Searching crystals of space group R3m that contain oxygen for a target band gap

Using LDA in VASP, we go through 13 crystals of space group R3m that contain oxygen one by one, looking for a band gap of 4.0 eV within 0.2 eV. We took structures that had already been relaxed with PBEsol. The following table gives the known mean atomic mass of each candidate.

```
candidate    mean atomic mass (u)
KNbO3                          36
K3LiNb4O12                     34
LiMg5O3F5                      19
ScAgO2                         46
Al2O3                          20
ScGaHgO4                       54
BaTa3O6                        78
LiZn5O3F5                      34
LiCd5O3F5                      51
BaNb3O6                        51
LiHg5O3F5                      82
ZrTiPb2O6                      65
ZnAl3GaCdO8                    33
```

Earlier results for crystals of space group R3m that contain oxygen show that those with a higher mean atomic mass mostly have a smaller band gap, which helps choose where to look next.

To start, we calculate ZnAl3GaCdO8 and get 2.9 eV. Below the target. LiMg5O3F5 has a lower mean atomic mass, 19 u, and gives 3.8 eV. That matches the target of 4.0 eV, and the search ends after two runs.